The density of KNaNiF4 (I4mm) as a function of pressure

We want to find the pressure at which KNaNiF4 (I4mm) has a density of 3.36 g/cm³, to within 0.02 g/cm³. The calculations use PBE in VASP. Only the settings 0, 2.5, 5 and 7.5 GPa can actually be computed here.

Our first calculation is at 7.5 GPa, and it gives 3.60 g/cm³. We are too high at the moment. Recall that pressure raises the density. Following that, we try 5 GPa next, which gives 3.49 g/cm³. Drawing a straight line through the last two results, we expect the target at about 2.0 GPa. At 2.5 GPa, the nearest setting we can use, the result is 3.37 g/cm³. That meets the target, so we stop after three runs.